**A search over the strain along [1-100] under uniaxial stress for a desired transverse strain in Bi2Sb2Te3Se3 (R3m)**

The question considered here is which strain along [1-100] under uniaxial stress brings the transverse strain of Bi2Sb2Te3Se3 (R3m) to 0.821 %, to within 0.080 %. It is answered by calculations in SevenNet with SevenNet-l3i5+D3(BJ). Runs were possible at -2, -1, +1 and +2 % only, and the discussion below is confined to these settings.

At -1 %, the initial calculation yields a value of 0.409 %. At -2 %, the calculation gives 0.816 %. This setting was selected because the preceding value was too low and because a crystal that is stretched in one direction usually shrinks across it. The result agrees with the target of 0.821 % to within the tolerance, so no further runs are required.